Calculations with PBE in VASP 6.6.1 are used to answer one question: at which share of Si replaced by Ge does SnSiO4 (P2) reach a lattice parameter b of 5.804 Å, within 0.005 Å? The available settings are limited to 0, 33.3, 66.7 and 100 %. Other settings cannot be computed.

We start at 33.3 %. The result is 5.836 Å. The result is too high, but one point alone does not show the direction. A second run at 100 % gives 5.906 Å. From the last two points, a straight line predicts the target at roughly 3 %. At 0 %, the nearest available setting, we get 5.807 Å. This is within the tolerance of the target, so the search ends after three runs.

Here are all the runs from this text, set out in order. The first row is the first run made.

| share replaced (%) | b (Å) |
|---|---|
| 33.3 | 5.836 |
| 100 | 5.906 |
| 0 | 5.807 |